### Selecting by density among crystals of two elements

In this section I look among 16 crystals of two elements for one whose density is 2.264 g/cm³, to within 0.300 g/cm³. Each candidate was calculated in turn with SCAN+rVV10, using VASP. I list here the mean atomic mass of the candidates, a quantity already available for all of them.

| candidate | mean atomic mass (u) |
|---|---|
| TaSi2 (P6_422) | 79.04 |
| CdTe (wurtzite) | 120.00 |
| Bi2Se3 (R3m) | 130.97 |
| BN (P-6m2) | 12.41 |
| SiF3 (Fm-3m) | 21.27 |
| GaSe (P-6m2) | 74.35 |
| MgTe (wurtzite) | 75.95 |
| HgSe (wurtzite) | 139.78 |
| CoGe2 (fluorite) | 68.06 |
| BaO (P6_3/mmc) | 76.66 |
| PbTe (rock salt) | 167.40 |
| Bi2Te3 (R-3m) | 160.15 |
| Pd2Si (P-62m) | 80.31 |
| IrO2 (rutile) | 74.74 |
| PtSe2 (CdI2 type) | 117.67 |
| GaSe (R3m) | 74.35 |

My choice is guided by earlier results for crystals of two elements, in which those with a higher mean atomic mass mostly also show a higher density.

The search starts with Bi2Se3. Its density is 7.447 g/cm³.

As the value is too high, I went on to CoGe2, whose mean atomic mass of 68.06 u is lower. The calculation gives 7.902 g/cm³.

The result for CoGe2 does not follow the rule of thumb and lies further from the target. The mean atomic mass is therefore not the only factor, and I continue. Since the value exceeds the target, the next candidate should have a lower mean atomic mass. I chose BN (12.41 u) and obtained 2.354 g/cm³.

This is the crystal I was looking for, so the search ends here, after three runs.